# The thickness of a film with (100) faces at which TiSi (Cmmm) reaches the wanted mean nearest-neighbour distance

For TiSi (Cmmm), we want a mean nearest-neighbour distance of 2.6590 Å (within 0.0020 Å) and ask which thickness of a film with (100) faces gives it. Calculations with PBEsol in VASP 6.6.1 were used to find out. Our choice was restricted to the settings we could actually run, which were 3.6, 5.4, 7.2 and 9 Å.

At 9 Å, the result is 2.6150 Å.

The value from the first run, at the extreme setting, was too low. With only one direction left to go, we moved on to 7.2 Å. This run gave 2.6157 Å.

The last step went the right way but not far enough, so we went on to 3.6 Å. It gives 2.6585 Å.

That lies within the tolerance of the target, so no more runs are needed.